Question: which of 11 cadmium vacancies has a defect formation energy of 2.820 eV, within 0.100 eV? The defect formation energy is calculated for one candidate at a time with MACE-MPA-0 in MACE 0.3.16. Candidates and their outward shift of the neighbours from prior calculations:

| candidate | crystal structure | defect | mean outward shift of neighbours (Å) |
|---|---|---|---|
| Cd5Se2S3 | R3m | Cd vacancy (site 5 of 5), cell of 29 atoms | -0.11 |
| Cd3Hg2S5 | R3m | Cd vacancy (site 3 of 3), cell of 29 atoms | -0.17 |
| Cd4HgTe4Se | Imm2 | Cd vacancy (next to 1 Se and 3 Te), cell of 29 atoms | -0.18 |
| Cd2SeS | P3m1 | Cd vacancy (next to 3 S and 1 Se), cell of 35 atoms | -0.08 |
| CdPbTe2 | R-3m | Cd vacancy, cell of 27 atoms | 0.07 |
| Cd6Se5S | Cm | Cd vacancy (site 4 of 6), cell of 23 atoms | -0.13 |
| Cd2Sn3O8 | C2/m | Cd vacancy, cell of 25 atoms | 0.11 |
| CdS | I-4m2 | Cd vacancy, +2% biaxial strain in the (001) plane, cell of 31 atoms | -0.14 |
| ZnCdSiO4 | I2_12_12_1 | Cd vacancy, cell of 27 atoms | 0.03 |
| Li2Cd4AgAu | R3m | Cd vacancy (next to 1 Ag, 1 Au and 6 Li), cell of 31 atoms | -0.18 |
| CsCdCl3 | cubic perovskite | Cd vacancy, cell of 39 atoms | 0.20 |

The choice of candidate relies on earlier results for cadmium vacancies, in which a larger outward shift of the neighbours mostly came with a higher defect formation energy.

First run on the Cd vacancy in Cd6Se5S: 2.482 eV.

Being below the target, this result points to a crystal with a larger outward shift of the neighbours. The Cd vacancy in Cd5Se2S3, whose outward shift of the neighbours is -0.11 Å, gives 2.889 eV.

The target was 2.820 eV, and this crystal meets it. Search stopped after two runs.